## Crystals that contain copper with a given Debye temperature

Which of 15 crystals that contain copper has a Debye temperature of 477 K, within 10 K? The Debye temperature is calculated for one candidate at a time with MACE-MPA-0 in MACE. The volume per atom of each candidate, known from earlier calculations, is listed below.

| candidate | structure | volume per atom (Å³) |
|---|---|---|
| Al5Ni2CuPtIr | Cm | 14.41 |
| InCu6Sn | P4/mmm | 14.42 |
| Cu2AgPt | P2 | 14.48 |
| CoNi2Cu | Cmmm | 11.15 |
| Co2Cu | P-3m1 | 11.23 |
| CuAgAu4Sn6 | P3m1 | 23.16 |
| Ni2Cu3Ag | Amm2 | 12.62 |
| MgCu5O6 | Cm | 11.72 |
| Ni6Cu2AuSn3 | P-3m1 | 13.86 |
| Ca3Cu8 | Im-3m | 17.32 |
| CuAuSn6Bi2 | C2 | 26.59 |
| CuTeCN | R3m | 23.89 |
| ScCuTe2 | P3m1 | 26.29 |
| CuAg7 | Fm-3m | 17.38 |
| Ti2InCu | I4/mmm | 16.98 |

The choice is guided by earlier results for crystals that contain copper, in which the Debye temperature is mostly lower where the volume per atom is larger.

The first candidate, Ni6Cu2AuSn3, gives a Debye temperature of 228 K.

To raise the result, CoNi2Cu, with a smaller volume per atom of 11.15 Å³, is calculated next: 480 K.

This crystal is therefore the one sought, and the search ends.